The task is to bring the density of ScGa2InO6 (P-3m1) to 5.69 g/cm³, within 0.01 g/cm³, by changing the biaxial strain in the (10-10) plane. Each run is a PBE calculation in CP2K 2026.2. The choice is limited to -3, -2, -1 and 0 %. A run at a setting in between is not possible.

The first run, at -1 %, gives 5.63 g/cm³. From physics we know that stretching a crystal usually lowers its density. The current value is too low, so we move to -3 %. The result is 5.75 g/cm³. The linear estimate from the last two runs is about -2.0 %. The closest setting we can use is -2 %. There the result is 5.69 g/cm³. The value matches 5.69 g/cm³ within the tolerance, and no further run is needed.